# Search over biaxial strain in the (110) plane for a target volume per atom in Ba2CaWO6 (I4/m)

We look for the biaxial strain in the (110) plane that gives Ba2CaWO6 (I4/m) a volume per atom of 14.084 Å³, to within 0.040 Å³, using PBEsol in GPAW 26.7.0. We can run the calculations only at -4.5, -3, -1.5 and 0 %.

We begin with 0 %, which yields 14.656 Å³. So far the value is too high, and stretching a crystal usually gives it more volume. This points to -1.5 % as the next setting. It gives 14.356 Å³.

We fit a straight line to the last two runs, which hits the target near -2.9 %. The run at -3 %, closest to that, gives 14.068 Å³. The value is close enough to 14.084 Å³, so the search closes after three runs.